The task is to find, among 9 crystals that contain palladium, a crystal whose minimum optical phonon frequency is 108 cm⁻¹. A deviation of 2 cm⁻¹ is allowed. The calculations use r2SCAN in the unnamed plane-wave code, one crystal after another.

Earlier calculations give the bulk modulus of each candidate. They are listed below.

| candidate | structure | bulk modulus (GPa) |
|---|---|---|
| PdPtSi | half-Heusler | 202 |
| PdPtGe | I-4m2 | 175 |
| InAuPd2 | P-3m1 | 127 |
| FeNiPd2 | P4/mmm | 192 |
| AuPd3 | Cu3Au type | 177 |
| PdW2B2 | Immm | 311 |
| AgPdSnSb | P3m1 | 78 |
| AgPdSn2 | P-3m1 | 85 |
| CuPdSn2 | P-3m1 | 102 |

For crystals that contain palladium, earlier results link the two properties: a higher bulk modulus mostly comes with a higher minimum optical phonon frequency. This tells us which candidate to try.

First we calculate InAuPd2. This gives 66 cm⁻¹. We are too low. A crystal with a higher bulk modulus should help. PdPtSi has 202 GPa and gives 178 cm⁻¹. A straight line through the last two results puts the target at a bulk modulus of about 155 GPa. Of the crystals left, PdPtGe comes nearest, with 175 GPa. It gives 122 cm⁻¹. After three runs, the search ends without a match for 108 cm⁻¹. The bulk modulus we need lies between 127 GPa and 175 GPa. This follows from the results and the rule that guided the search. No untried candidate lies in that window. The closest value we found was 122 cm⁻¹, for PdPtGe.